Among 9 crystals of space group P6_3/mmc that contain nitrogen, the aim is to find one whose maximum zone-centre phonon frequency without LO shift equals 636.6 cm⁻¹ to within 3.0 cm⁻¹. Candidates are calculated one after another with PBE in the unnamed plane-wave code. The volume per atom of the candidates, as obtained in earlier calculations, is summarised in the following table.

| candidate | volume per atom (Å³) |
|---|---|
| Ti4AlN3 | 11.38 |
| Zr4AlN3 | 14.29 |
| AlW2N | 12.97 |
| VWN2 | 9.42 |
| TiMoN2 | 9.91 |
| TiMo2N3 | 9.93 |
| WMoN2 | 10.16 |
| Hf4AlN3 | 13.80 |
| NbVN2 | 9.77 |

Among crystals of space group P6_3/mmc that contain nitrogen, a larger volume per atom mostly goes with a smaller value of maximum zone-centre phonon frequency without LO shift, according to earlier results. The search makes use of this.

1. First, WMoN2 is calculated, giving a maximum zone-centre phonon frequency without LO shift of 553.9 cm⁻¹.
2. Too low a value calls for a smaller volume per atom, so VWN2 (9.42 Å³) follows. It gives 638.2 cm⁻¹.

This crystal fulfils the condition, which concludes the search.